The target is a density of 7.433 g/cm³ for TiVCo2 (Pmm2), with an accepted deviation of 0.010 g/cm³. The required biaxial strain in the (001) plane is found from a series of PET-OMAD-S calculations in UPET 0.3.1. Only the settings -1.2, 0, +1.2 and +2.4 % are available for runs.

The search is started at 0 %, where 7.518 g/cm³ is found.

Because stretching a crystal usually lowers its density and the current value is too high, +1.2 % is chosen for the next run. It yields 7.430 g/cm³.

This is within the tolerance around the target of 7.433 g/cm³, and the search is ended after two runs.

The setting at which exactly 7.433 g/cm³ would be reached is estimated at about +1.16 % by interpolating between the runs.